At which pressure does the lattice parameter c of SrHfAl2O6 (P4/mmm) come to 7.412 Å, within 0.004 Å? We settle this by calculations with PBE in VASP 6.6.1. Calculations are available only at the following settings: 0, 1.5, 3 and 6 GPa.

Starting at 0 GPa, the result is 7.433 Å. With the result too high, we can rely on a simple physical fact: pressure usually shortens the lattice parameters. The setting that this suggests next is 3 GPa, and it gives 7.393 Å. Drawing a straight line through the two most recent results, the target lies at roughly 1.6 GPa. At the nearest setting, 1.5 GPa, the result is 7.413 Å. With that, the target is met within the tolerance, and the search ends.